The question is which uniaxial strain along z brings the pressure of HgSe (zinc blende) to -0.5 GPa, within 0.1 GPa. It is answered by LDA calculations carried out with the unnamed plane-wave code. Runs are available at -3, -2.5, -2, -1.5, -1, -0.5, +0.5, +1, +1.5, +2, +2.5 and +3 % and at no intermediate or further settings.

The first run, at +3 %, gives -1.6 GPa. Because stretching a crystal lowers the pressure in it, a value that is too low indicates which side to search. The next setting was +1.5 %, and the result was -0.8 GPa. Drawing a straight line through the last two points puts the target near +0.94 %. The run at +1 %, the nearest available setting, gives -0.6 GPa. Since this is close enough to -0.5 GPa, the search is complete.